# Screening crystals of space group P2/m by maximum zone-centre phonon frequency without LO shift

Among 12 crystals of space group P2/m, we look for a maximum zone-centre phonon frequency without LO shift of 303.89 cm⁻¹, within 3.00 cm⁻¹. Calculations with EAM in LAMMPS 22 Jul 2025 test the candidates one after another.

Below is the mean nearest-neighbour distance of each candidate, taken from earlier calculations.

\begin{tabular}{lr}
\hline
candidate & mean nearest-neighbour distance (Å) \\
\hline
Al5Ag & 2.8552 \\
TaW6Mo & 2.7320 \\
Fe3Co8Pd & 2.5065 \\
TaW7 & 2.7375 \\
AgMo5 & 2.7009 \\
ZrW2Mo & 2.7456 \\
Fe3CoPd8 & 2.6549 \\
AlCu5 & 2.5463 \\
Co3Ni4Pt & 2.4793 \\
NiMo3 & 2.6605 \\
Fe2Ni8PdPt & 2.4847 \\
FeNiPdPt & 2.6034 \\
\hline
\end{tabular}

A rule from earlier results applies to crystals of space group P2/m. Those with a larger mean nearest-neighbour distance mostly have a lower maximum zone-centre phonon frequency without LO shift. So the mean nearest-neighbour distance guides the choice. First up: Al5Ag, with a maximum zone-centre phonon frequency without LO shift of 283.51 cm⁻¹. Below target, so the search turns to a smaller mean nearest-neighbour distance. TaW7 has 2.7375 Å and gives 232.02 cm⁻¹. This goes against the rule of thumb. TaW7 moved the result away from the target. Other factors matter besides mean nearest-neighbour distance. The search continues. To raise the result, the next candidate is Co3Ni4Pt, whose mean nearest-neighbour distance of 2.4793 Å is smaller. It gives 306.21 cm⁻¹. That is close enough to 303.89 cm⁻¹. The search ends after three runs.